Choosing the biaxial strain in the (0001) plane that gives Hf3N2 (R-3m) a target mean nearest-neighbour distance

The task in this exercise is to find the biaxial strain in the (0001) plane that brings the mean nearest-neighbour distance of Hf3N2 (R-3m) to 2.243 Å, to within 0.002 Å, using rev-vdW-DF2 as implemented in CP2K. Calculations are available only at the following settings: -2, -1, 0, +1 and +2 %.

A first calculation at 0 % returns 2.262 Å. Recall that stretching a crystal usually moves its atoms apart. The value so far being too high, the next run takes −2 %, and the result is 2.244 Å. With this result inside the tolerance, the search ends after two runs.